The biaxial strain in the (001) plane at which the density of Si4Sn (I-4m2) reaches 3.418 g/cm³, within 0.008 g/cm³, was sought by calculations at the r2SCAN level with VASP 6.6.1. Runs are available at -2, -1, 0, +1 and +2 % only.

Initially, 0 % was used, and 3.380 g/cm³ was obtained. So far the result is too low. It is known that stretching a crystal usually lowers its density. Accordingly, -1 % is chosen as the next setting, and 3.422 g/cm³ is obtained.

The tolerance is met, and the search is concluded with two runs in total. By interpolation between the runs, exactly 3.418 g/cm³ would be reached at about -0.90 %.